## Tuning the volume per atom of AlFe3C (Pm-3m) by strain along [001] under uniaxial stress

For AlFe3C (Pm-3m), the strain along [001] under uniaxial stress giving a volume per atom of 10.468 Å³, within 0.007 Å³, is located through PET-OMat-S calculations in UPET. The available settings are limited to -0.75, 0, +0.75 and +1.5 %. No other values can be run.

The first run, at −0.75 %, gives 10.370 Å³. The value is too low. Since stretching a crystal usually gives it more volume, the next run uses 0 %, which gives 10.420 Å³. A straight-line estimate gives about +0.72 %. The nearest setting, +0.75 %, yields 10.469 Å³. With this result inside the tolerance, the search ends. It took three runs.